Which biaxial strain in its plane brings MoO3 (single layer) to the target ionisation energy?

Using PBEsol in Quantum ESPRESSO, we look for the biaxial strain in its plane at which MoO3 (single layer) has an ionisation energy of 8.511 eV, give or take 0.007 eV. Calculations are only available at the following settings: 0, +0.75, +1.5 and +2.25 %.

We start at 0 %, which gives 8.469 eV. A first run at the outermost setting gave a value that was too low. The only way to go from there is toward the other end, so we tried +1.5 % next and got 8.560 eV. Drawing a straight line through the last two results puts the target at about +0.69 %. We run at +0.75 %, the closest setting available, and get 8.514 eV. This is close enough to the target of 8.511 eV, and the search ends after three runs.